The question here is at which thickness of a film with (0001) faces the electron affinity of ZnSnO3 (R-3) reaches 4.336 eV, within 0.040 eV. We answer it with calculations using r2SCAN in VASP. Keep in mind that runs exist for 4.7, 9.4, 14 and 18.7 Å only.

At 4.7 Å, the first run gives 3.771 eV.

The first run was made at an extreme setting, and the result was below the target. Only one side of the range is left to try. With 14 Å the value is 4.525 eV.

The target is now bracketed by 4.7 Å and 14 Å. We continue at 9.4 Å, between these two, which gives 4.328 eV.

Since this is within the tolerance, the search is complete.